We need the share of Si replaced by Sn that brings the Debye temperature of Si3Ge3N8 (R-3m) to 836.84 K, within 20.00 K. Runs are made with PET-OMAD-S in UPET. Results can be obtained only for 0, 33.3, 66.7 and 100 %.

At 66.7 %, the first calculation gives 686.53 K. The value is below target. To find the direction, we run at 0 %. Result: 983.11 K. A linear estimate puts the target near 33 %. The run at 33.3 %, the nearest available, gives 823.62 K. That meets the target of 836.84 K within the tolerance. No further runs are needed.